A target ionisation energy among films that contain germanium

Calculations with PBE0@PBE in GPAW 26.7.0 are made, candidate by candidate, to find which of 13 films that contain germanium reaches an ionisation energy of 10.07 eV within 0.20 eV. The crystal structures had been relaxed beforehand with PBE.

Values of band gap from earlier calculations are available for all candidates. They are given below.

```
candidate        crystal structure                     film  band gap (eV)
Ge5Te3SeS(010)                  Cm                    8.2 Å            1.9
Cs2GeF6(110)                 Fm-3m                    6.5 Å            9.0
Ge2SnN4(010)                P2_1/m                    8.1 Å            1.8
HfGeO4(001)                 I4_1/a                    7.9 Å            6.1
GeSnN2(010)                   Ima2                    3.9 Å            2.6
HfGeTe4(110)                Cmc2_1                    3.8 Å            2.7
SiGe(10-10)               wurtzite         10.3 Å, H-capped            2.1
Ge15P2N18(0001)                  –    8 Å, P at the surface            2.8
Ge3SeO5(001)                     –  11 Å, Se at the surface            3.1
CdGe2Te3(11-20)                  –  13 Å, Cd at the surface            1.5
ZrGeO4(001)                 I4_1/a                    5.3 Å            6.1
Si2GeN4(010)                P2_1/m                    6.0 Å            3.6
GeO2(0001)                  P3_221                    5.8 Å            4.6
```

For films that contain germanium, earlier results indicate that the ionisation energy is mostly higher where the band gap is larger. Candidates are chosen accordingly.

The first candidate is Si2GeN4(010), with a calculated ionisation energy of 7.41 eV. With the result too low, HfGeO4(001) is calculated next, as its band gap of 6.1 eV is larger. The value obtained is 9.19 eV. As the last value lies below the target, Cs2GeF6(110), with a larger band gap of 9.0 eV, follows. It yields 10.21 eV. This result is close enough to 10.07 eV, and the crystal is taken as the one sought. In total, three runs were made.